The shear modulus of 13 crystals that contain zinc is not yet known. One with 41 GPa, within 3 GPa, is wanted. They are calculated one at a time with MACE-MPA-0+D3(BJ) in MACE. Earlier calculations provide the formation energy of every candidate. The table shows them.

| candidate | structure | formation energy (eV/atom) |
|---|---|---|
| ZnHgTeSe | R3m | -0.27 |
| Mg2ZnCd5O8 | Pm | -1.60 |
| SrZn2O3 | Immm | -2.04 |
| Zn3CdO4 | R3m | -1.43 |
| Zn3AlGa2Tl3O12 | Cm | -1.63 |
| HfZnCdGeO6 | R3 | -2.21 |
| Zn2Be3Cd2Se7 | R3m | -0.60 |
| Zn3Cd5S8 | Cm | -0.74 |
| ZnCdHg2Te4 | Pmm2 | -0.23 |
| Zn2AlGaIn2O8 | C2/m | -2.02 |
| MgZn5O6 | P31m | -1.79 |
| MgZnSe2 | P6_3mc | -0.96 |
| ZnAlGaO4 | Imma | -2.41 |

The candidates are crystals that contain zinc. In earlier results for such crystals, a higher formation energy mostly went with a lower shear modulus. This rule guides the search. The search starts with ZnHgTeSe, whose shear modulus is 14 GPa. Since this falls short of the target, the search moves to a lower formation energy. MgZnSe2 has -0.96 eV/atom and gives 20 GPa. The value is too low. So the next pick is Mg2ZnCd5O8, whose formation energy is lower, at -1.60 eV/atom. It gives 23 GPa. The result is below the target, so a crystal with a lower formation energy comes next. This is SrZn2O3, with -2.04 eV/atom. Its result is 60 GPa. A straight line through the last two results puts the target at a formation energy of about -1.81 eV/atom. Of the candidates left, MgZn5O6 is closest, at -1.79 eV/atom. It gives 40 GPa. This is the crystal that was sought. The search ends.